**On the choice of pressure that gives CuPd (CsCl type) a desired density**

This section follows a search for the pressure that gives CuPd (CsCl type) a density of 11.4 g/cm³, within 0.1 g/cm³, the density being calculated with PBEsol in the unnamed code. Runs are possible at no settings other than 0, 5, 10 and 20 GPa, so the question can be answered only to within the spacing of this set.

Starting at 0 GPa, one obtains 10.9 g/cm³. It is known that pressure raises the density. With the current value too low, this fixes the side on which the search must continue, and the run with 5 GPa returned 11.1 g/cm³. Taking the last two results as lying on a straight line gives an estimate of about 12.5 GPa for the target. The closest setting available is 10 GPa, where the calculation gives 11.4 g/cm³. This meets the target 11.4 g/cm³ within the tolerance, which concludes the search after three runs.